## Volume per atom of TaMoN (P4/nmm) as a function of biaxial strain in the (110) plane

We look for the biaxial strain in the (110) plane at which TaMoN (P4/nmm) has a volume per atom of 12.12 Å³, within 0.02 Å³. The runs use PBE in CP2K 2026.2. Only the following settings are available for calculation: -2.25, -1.5, -0.75 and 0 %.

The first run, at 0 %, gives 12.38 Å³.

The current result is too high. It is known that stretching a crystal usually gives it more volume. The search therefore moves to −0.75 %, which yields 12.25 Å³.

The linear estimate from the last two runs is about −1.50 %. The next run is at the nearest setting, −1.5 %, and gives 12.11 Å³.

This meets the target 12.12 Å³ within the tolerance. The search ends, having taken three runs.